This search looks among 11 crystals that contain bismuth for one whose shear modulus is 26.7 GPa within 2.0 GPa, calculating candidates one by one with MACE-MPA-0 in MACE.

Earlier calculations provide the formation energy for every candidate, as summarised below.

```
candidate,structure,formation energy (eV/atom)
Zr2InBiTe2,P-4m2,-0.5607
GeBiSbTe4,R3m,-0.0418
Zr5Bi3P,P6_3/mcm,-0.6568
NiAuSnBi,P3m1,-0.1398
Li12Bi3Sb,Pm-3m,-0.5632
Hf12CoAgBi4,P-62m,-0.1660
K2NbBiO6,Fm-3m,-1.9182
GeSnBi4Te8,C2/m,-0.0910
TaBi2SbO8,Immm,-1.8653
AuPd3SnBi,P3m1,-0.3038
Ga3BiAsP,Imm2,-0.2112
```

Since earlier results for crystals that contain bismuth show a higher formation energy mostly accompanying a lower shear modulus, the search among them relied on this tendency. The first candidate is Zr5Bi3P, whose shear modulus comes out as 65.3 GPa. Since the result lies above the target, we turn to a crystal with a higher formation energy, namely GeBiSbTe4 (-0.0418 eV/atom), which yields 8.5 GPa. A straight line through the last two results puts the target at a formation energy of about -0.2389 eV/atom. Of the remaining candidates, Ga3BiAsP comes closest (-0.2112 eV/atom), and it gives 25.7 GPa. Since this result lies within the tolerance, the crystal is the one sought, and no further candidates were needed.